We sought the strain along [0001] under uniaxial stress at which the density of Mg2SiSnO6 (R3) reached 4.61 g/cm³ to within 0.01 g/cm³, using PBE calculations in the unnamed code. Only the settings 0, +1.2, +2.4 and +3.6 % were accessible to the calculations.

The search began at 0 %, with a result of 4.70 g/cm³. Because stretching a crystal usually lowers its density, and the value so far was too high, we moved to +1.2 %. It gave 4.65 g/cm³. From a straight line through the last two points, the target lay at about +2.2 %. The run at +2.4 %, the nearest setting, gave 4.61 g/cm³. That result lay close enough to the target of 4.61 g/cm³, so no further runs were made.